# Pressure and the density of FePt (P4/mmm)

The target is a density of 16.13 g/cm³ for FePt (P4/mmm), within 0.06 g/cm³. To find the pressure that gives it, runs with PBE in VASP 6.6.1 were made. For this search, the permitted settings are 0, 5, 10 and 20 GPa and no others.

The search begins at 0 GPa, which gives 14.89 g/cm³. Because pressure raises the density, a value that is too low calls for a move toward 10 GPa. The run there gives 15.56 g/cm³.

From a linear estimate through the last two runs, the target lies at about 18.5 GPa. The closest setting, 20 GPa, gives 16.13 g/cm³. The target of 16.13 g/cm³ is met within the tolerance, and no further runs are needed.